The aim was to find the pressure at which the lattice parameter b of TiRuS4 (Cmmm) reached 7.924 Å within 0.010 Å. This was determined from PBE calculations in CP2K. The grid of settings comprised 0, 2.5, 5, 7.5 and 10 GPa only.

Starting at 0 GPa, we obtained 7.990 Å. The result was too high. It is known that pressure usually shortens the lattice parameters. The search therefore moved to 5 GPa, and this run gave 7.870 Å. A linear estimate from the last two runs placed the target near 2.7 GPa, so the next run was made at 2.5 GPa, the closest available setting. It gave 7.926 Å. The value was within the tolerance, and the search was complete after three runs.